At which biaxial strain in the (100) plane does the volume per atom of La2AlCoO6 (P4/mmm) equal 11.62 Å³, within 0.02 Å³? MACE-MPA-0 calculations in MACE are used to answer this. Runs are available at -1, 0, +1 and +2 % and at no intermediate or further settings.

Starting at 0 %, the calculated value is 11.32 Å³. It is known that stretching a crystal usually gives it more volume. With the current value too low, this points to +2 % as the next setting. The run gave 11.62 Å³. Since this is close enough to 11.62 Å³, the search is complete.